Finding a crystal with a chosen minimum direct gap among sheets that contain tin

Which of 14 sheets that contain tin has a minimum direct gap of 3.8 eV, within 0.1 eV? To find out, we calculate the minimum direct gap of one candidate after another with PBEsol in VASP. Earlier calculations provide the mean nearest-neighbour distance for every candidate, as summarised below.

| candidate | mean nearest-neighbour distance (Å) |
|---|---|
| Pt3SnSe8 | 2.5204 |
| ScSnSbS4 | 2.6619 |
| CaSnI2F2 | 2.6783 |
| GeSnSb4Se8 | 2.7664 |
| Pt2SnTeSe3S2 | 2.4776 |
| Mg2SnBr6 | 2.7024 |
| SnBiSbS4 | 2.7562 |
| GaSnSbS4 | 2.6284 |
| PtSn2Se2S4 | 2.4759 |
| Pt2SnS6 | 2.3973 |
| CdSnSb2S6 | 2.4525 |
| Sn2Te3Se | 2.7624 |
| GeSnS4 | 2.4458 |
| HfSnO3 | 2.0897 |

The choice of candidates is guided by earlier results for sheets that contain tin, in which a larger mean nearest-neighbour distance mostly came with a smaller minimum direct gap. A first calculation, for GaSnSbS4, yields 0.8 eV. To bring the value up, we go to a smaller mean nearest-neighbour distance. The candidate HfSnO3, at 2.0897 Å, gives 3.8 eV. This crystal therefore meets the requirement, which completes the search.